Among 9 crystals of space group P6_3/mmc, a crystal with a mean nearest-neighbour distance of 1.96 Å within 0.04 Å is sought. The mean nearest-neighbour distance is calculated for one candidate at a time, with PBEsol in VASP 6.6.1.

The table below lists the known mean atomic mass of each candidate.

```
candidate  mean atomic mass (u)
RbAuTe                      137
PdCN2                        37
TaN                          97
TaPbTe3                     154
HgP2                         88
Hf9W4S                      170
InFeO3                       44
Mn3Pt                        90
ScWC2                        63
```

A trend is known from earlier results for crystals of space group P6_3/mmc: a higher mean atomic mass mostly goes with a larger mean nearest-neighbour distance. It is applied here to guide the choice. The first candidate is TaN, with a calculated mean nearest-neighbour distance of 2.21 Å. With the result too high, ScWC2 is calculated next, as its mean atomic mass of 63 u is lower. The value obtained is 2.19 Å. A lower mean atomic mass is sought because the last value is too high. The candidate InFeO3 (44 u) is taken and gives 1.96 Å. This crystal is therefore the one sought, and the search ends after three runs.